For YScIn2N4 (Pmm2), the strain along [100] under uniaxial stress that gives a volume per atom of 12.929 Å³, within 0.008 Å³, is sought with optB86b-vdW calculations in VASP. The search is limited to runs at -0.8, 0, +0.8 and +1.6 %.

A first calculation at 0 % yields 12.879 Å³. The current value is too low. As stretching a crystal usually gives it more volume, the search steps to +0.8 % and obtains 12.934 Å³. That is close enough to 12.929 Å³, within tolerance, so no further run is made. Between runs, interpolation places exactly 12.929 Å³ near +0.727 %.